### Crystals that contain antimony: selecting by effective electron mass

Search among 9 crystals that contain antimony for an effective electron mass of 0.43 mₑ, within 0.01 mₑ. Each effective electron mass is calculated separately, with r2SCAN+D3(BJ) in VASP 6.6.1. Before these calculations, the structures were relaxed with r2SCAN. From earlier calculations, the band gap is known for every candidate. It is listed below.

| candidate | structure | band gap (eV) |
|---|---|---|
| Al5GaSb2As4 | Cm | 1.4 |
| Al3Ga3Sb2As4 | Cm | 1.1 |
| AlGaInSbAs2 | C2 | 0.5 |
| In3SbP2 | I-4m2 | 0.3 |
| Al4Ga2Sb5As | Cm | 0.8 |
| Al7Sb2P5 | R3m | 0.4 |
| Al5Sb3As2 | R3m | 0.8 |
| KNaSb2O6 | R3 | 3.4 |
| AlGa5Sb2As4 | P1 | 0.7 |

For crystals that contain antimony, a larger band gap mostly goes with a larger effective electron mass. We use this to pick the next candidate.

Start with Al5GaSb2As4. Result: 0.35 mₑ. The value falls short. The choice moves to a larger band gap: KNaSb2O6, at 3.4 eV. It gives 0.43 mₑ. The tolerance is met, so this is the crystal we wanted.